Search among 11 crystals that contain cadmium for a volume per atom of 12.00 Å³ within 0.70 Å³, calculating one candidate at a time with r2SCAN in GPAW. Mean atomic mass, already known, for each candidate:

| candidate | mean atomic mass (u) |
|---|---|
| SrCd2Sb2 (P-3m1) | 111 |
| CdHgTeS (Pmm2) | 118 |
| CdSnTeS (R3m) | 98 |
| CdCu2GeTe4 (Ama2) | 103 |
| MgZn4CdO6 (Cmmm) | 41 |
| SrCd (CsCl type) | 100 |
| CdHg3S4 (P-43m) | 105 |
| MgCdHgS3 (P3m1) | 72 |
| CdSnPbCl6 (P312) | 72 |
| CdRh2O4 (spinel) | 55 |
| LiLaCdSb2 (Pmmm) | 100 |

For crystals that contain cadmium, earlier results link a higher mean atomic mass mostly to a larger volume per atom, which guides the next choice.

1. The first candidate, LiLaCdSb2, gives 26.34 Å³.
2. To bring the result down, CdRh2O4 was tried, having a lower mean atomic mass of 55 u. It gives 12.30 Å³.

That meets the target. The search ends with this crystal after two runs.